Question: which of 12 crystals that contain germanium reaches a density of 11.17 g/cm³, within 0.20 g/cm³? I answer it one calculation at a time, with PBEsol in GPAW. The mean atomic mass is known in advance for all candidates:

```
candidate          mean atomic mass (u)
Ni8Si3Ge (Imm2)                      52
ZrHfSiGe (Pmmm)                      93
Si7GeSn4 (Cm)                        62
Ge3TeSeS (P3m1)                      76
ZrGe2 (Fddd)                         79
PdIrSiGe (Pmn2_1)                   100
CoGe (P-3m1)                         66
ScAgGe2O6 (R-3)                      39
MnRhGe (P-62m)                       77
HfGeO4 (P-4m2)                       53
WSiGe (I4mm)                         95
Ti3TaSi3Ge (Pm)                      60
```

Earlier results for crystals that contain germanium show that those with a higher mean atomic mass mostly have a higher density. I use this to choose candidates.

I start with MnRhGe. Its density comes out at 8.89 g/cm³. Below target. The next choice is PdIrSiGe, with a higher mean atomic mass of 100 u, giving 11.10 g/cm³. This crystal meets the target. Done after two runs.